The goal is the pressure at which LiBr (rock salt) has a band gap of 5.541 eV, to within 0.004 eV. Each run uses PBEsol in Quantum ESPRESSO 7.5. Runs are possible only at 0, 5, 10 and 15 GPa.

At 0 GPa, the result is 4.979 eV.
The value from the first run is too low. That run used an extreme setting, so every remaining setting lies on one side. We try 5 GPa next and get 5.521 eV.
The step helped but fell short. Continuing to 10 GPa gives 5.540 eV.
This is within the tolerance. The search ends.